This search looks for the biaxial strain in the (0001) plane that gives Ga2InBi2Sb (P3m1) a density of 6.59 g/cm³, to within 0.01 g/cm³. Each run is an r2SCAN+D3(BJ) calculation in VASP 6.6.1. The possible settings are -0.75, 0, +0.75 and +1.5 %. Values between them were not calculated.

The search starts at +0.75 %. This gives 6.65 g/cm³.

The last result was too high. In general, stretching a crystal usually lowers its density. This led to +1.5 % as the next setting, with a result of 6.59 g/cm³.

The result lies within the tolerance. No further runs were needed.